**How to find the biaxial strain in its plane that gives MoSeS (single layer) a wanted maximum zone-centre phonon frequency without LO shift**

Here we search for the biaxial strain in its plane that gives MoSeS (single layer) a maximum zone-centre phonon frequency without LO shift of 435 cm⁻¹, with a tolerance of 1 cm⁻¹, by running PBE calculations in CP2K 2026.2. Runs are available at -1, 0, +1 and +2 % and at no other settings.

Starting at +1 %, the calculation returns 427 cm⁻¹. We are below the target, so we need a second point to see the trend. At −1 % we get 436 cm⁻¹. This is within the tolerance of the target, so the search ends here after two runs.